**Selection of a crystal by volume per atom from crystals of three elements**

Which of 11 crystals of three elements had a volume per atom of 10.47 Å³, to within 0.70 Å³, was determined by calculating one candidate at a time with RPBE in GPAW. For all candidates, the mean atomic mass had been known in advance:

```json
[
  {"candidate": "NaSrP", "structure": "P-62m", "mean atomic mass (u)": 47},
  {"candidate": "Al6CoAu", "structure": "P-6m2", "mean atomic mass (u)": 52},
  {"candidate": "Mg3ZnO4", "structure": "Pm-3m", "mean atomic mass (u)": 25},
  {"candidate": "MgZnO2", "structure": "P3m1", "mean atomic mass (u)": 30},
  {"candidate": "YPtBi", "structure": "half-Heusler", "mean atomic mass (u)": 164},
  {"candidate": "ZnCO3", "structure": "R-3c", "mean atomic mass (u)": 25},
  {"candidate": "LaNi2Sn2", "structure": "I4/mmm", "mean atomic mass (u)": 99},
  {"candidate": "SrPd2As2", "structure": "I4/mmm", "mean atomic mass (u)": 90},
  {"candidate": "Pb2SbCl", "structure": "P3m1", "mean atomic mass (u)": 143},
  {"candidate": "LaFe2Si2", "structure": "I4/mmm", "mean atomic mass (u)": 61},
  {"candidate": "Si6GeSn", "structure": "R3m", "mean atomic mass (u)": 45}
]
```

In earlier results for crystals of three elements, those with a higher mean atomic mass had mostly shown a larger volume per atom. The candidates were selected on this basis.

First, SrPd2As2 was calculated, giving 21.14 Å³. The value lay above the target. MgZnO2, with a lower mean atomic mass of 30 u, was calculated next and gave 12.68 Å³. The result exceeded the target, and Mg3ZnO4, whose mean atomic mass was 25 u, was chosen for its lower mean atomic mass. It gave 10.06 Å³. This was the crystal that had been looked for, and the search ended.